### Tuning the density of Cu9Ag3Sn4 (Pm) by strain along [001] under uniaxial stress

Cu9Ag3Sn4 (Pm): vary strain along [001] under uniaxial stress until the density is 8.49 g/cm³ (tolerance 0.01 g/cm³). Calculated with RPBE using SIESTA. Runs are available only at 0, +1.5, +3 and +4.5 %.

Run 1, at 0 %: 8.57 g/cm³. Value so far is too high. Since stretching a crystal usually lowers its density, the next setting is +1.5 %, which gives 8.53 g/cm³. From a linear fit to the last two runs, target near +3.0 %. Closest setting +3 % gives 8.49 g/cm³. That meets the tolerance. No further runs needed.